Here is our question. At which strain along [001] under uniaxial stress does the mean nearest-neighbour distance of VO2 (rutile) reach 1.9505 Å, within 0.0020 Å? We answer it with MACE-MPA-0 calculations in MACE 0.3.16. Only the following settings can be chosen for a run: -3.6, -2.4, -1.2 and 0 %.

Let us start with -2.4 %. The result is 1.9381 Å. We are too low. A single run cannot show the right direction. The second run, at -3.6 %, gives 1.9516 Å.

The result is close enough to the target of 1.9505 Å. We can stop the search now. We can also estimate the exact setting. Interpolating between the runs, exactly 1.9505 Å is reached at about -3.50 %.